Using VASP 6.6.1 with PBEsol, we change the biaxial strain in the (0001) plane for AlInAsP (P3m1) until its strain normal to the plane lies within 0.050 % of -0.291 %. The available settings are -1, -0.5, +0.5 and +1 %, and no others.

The run at -0.5 % comes first and returns 0.263 %.

The value so far is too high. Since a crystal that is stretched in a plane usually gets thinner across it, the next setting is +0.5 %, which gives -0.258 %. That meets the target -0.291 % within the tolerance. Search complete after two runs.